Runs with PET-MAD-S 1.6 in UPET determine at which strain along [11-20] under uniaxial stress the mean nearest-neighbour distance of InAg (WC type) comes to 2.936 Å, within 0.001 Å. Runs can be made at 0, +0.75, +1.5 and +2.25 % and at no other settings.

The run at +2.25 % comes first and gives 2.932 Å.
With the value of the first run too low at the extreme setting, the search can proceed in one direction only. It continues with +1.5 %, giving 2.936 Å.
The result is within tolerance, which ends the search after two runs.